Calculations with r2SCAN+D3(BJ) in VASP are used to find the share of Te replaced by S at which VMo3Te8 (Pm) has a volume per atom of 18.97 Å³, to within 0.40 Å³. Calculations are available for 0, 37.5, 50, 75 and 100 % only.

The search is started at 50 %, which gives 21.35 Å³. As the result is too high and its dependence on the setting is not yet known, 37.5 % is tried as a second point. It yields 22.41 Å³.

From the last two runs, a straight line suggests about 78 %. The closest setting available is 75 %, which yields 19.87 Å³. A linear estimate from the last two runs places the target at about 88 %, so the nearest available setting, 100 %, is used. It gives 17.77 Å³. No available setting gives a value within the tolerance. The target of 18.97 Å³ lies between the results for 75 % and 100 %, which are neighbours. Of these, 75 % is closer, at 19.87 Å³, and a linear estimate places the target at about 86 %.